### Finding the strain along [0001] under uniaxial stress that gives InAu4Bi (R3) a desired density

The question here is at which strain along [0001] under uniaxial stress the density of InAu4Bi (R3) reaches 15.186 g/cm³, within 0.006 g/cm³. Calculations with PBEsol in VASP 6.6.1 are used to answer it. Calculations are available only at the following settings: -3, -1.5, 0, +1.5 and +3 %.

At -1.5 %, the first run gives 15.285 g/cm³. With the result too high, we can rely on a simple physical fact: stretching a crystal usually lowers its density. The setting that this suggests next is 0 %, and it gives 15.262 g/cm³. We are closer but not there yet, so the next run goes further, to +1.5 %. It yields 15.226 g/cm³. Following a straight line through the previous two results leads to about +3.2 %, so the next run is at +3 %. It gives 15.188 g/cm³. This is within the tolerance, so the search ends here after four runs.

To summarise the procedure, the runs are set out below in the order in which they were carried out.

| strain (%) | density (g/cm³) |
|---|---|
| -1.5 | 15.285 |
| 0 | 15.262 |
| 1.5 | 15.226 |
| 3 | 15.188 |